This example searches 11 crystals of three elements for a mean nearest-neighbour distance of 2.1049 Å, within 0.0400 Å. Using VASP with PBE, we calculate the candidates one by one.

The mean atomic mass is already known for every candidate and is listed in the table below.

| candidate | mean atomic mass (u) |
|---|---|
| La2Al3Fe (R-3m) | 69.10 |
| MgGeAs2 (P3m1) | 61.69 |
| Ta2NbC3 (P-6m2) | 81.81 |
| MgZnSe2 (R-3m) | 61.91 |
| TiIn3O6 (R3) | 48.83 |
| Na4Tl3Ag (P-4m2) | 101.62 |
| TiMoN (R3m) | 52.61 |
| Mn4CdO8 (C2/m) | 35.40 |
| CuGeO2 (Cmc2_1) | 42.04 |
| FeIrP (Amm2) | 93.01 |
| MnRu2Ge (Heusler) | 82.43 |

The choice is guided by earlier results for crystals of three elements. In these, a higher mean atomic mass mostly comes with a larger mean nearest-neighbour distance.

Our first choice is Ta2NbC3, and its mean nearest-neighbour distance turns out to be 2.2737 Å. This is too high, so a crystal with a lower mean atomic mass comes next: MgZnSe2, with 61.91 u. It gives 2.7072 Å. MgZnSe2 does not behave as the rule of thumb predicts, since its result moved away from the target. So other factors besides the mean atomic mass play a part, and the search continues. Since the result is too high, we moved to a lower mean atomic mass and calculated CuGeO2 (42.04 u), obtaining 1.9387 Å. A linear estimate from the two most recent results suggests a mean atomic mass of roughly 46.34 u. The closest candidate left is TiIn3O6, at 48.83 u, which yields 2.0784 Å. This crystal therefore meets the target, and the search stops after four runs.